**Dependence of the band gap of Cd6TeSe3S2 (Pm) on strain along [001] under uniaxial stress**

For Cd6TeSe3S2 (Pm), the strain along [001] under uniaxial stress is adjusted until the calculated band gap lies within 0.007 eV of 1.146 eV. All runs use GLLB-SC in GPAW 26.7.0. Structures: relaxed with r2SCAN prior to these calculations. Only the settings -1.6, -0.8, 0, +0.8 and +1.6 % can be computed.

At 0 % the calculation yields 1.088 eV. Result below target, direction unknown. Second run at +0.8 %: 1.047 eV. Assuming a straight line through the last two results, the target lies near -1.13 %. The run is made at the closest available setting, -0.8 %, and gives 1.127 eV. The last step fell short of the target. A run further along, at -1.6 %, yields 1.163 eV. The target 1.146 eV is bracketed by the results for the adjacent settings -1.6 % and -0.8 %, and neither result is within the tolerance. Of the two, -1.6 % comes closer, at 1.163 eV. Interpolating linearly, the target would be reached near -1.22 %.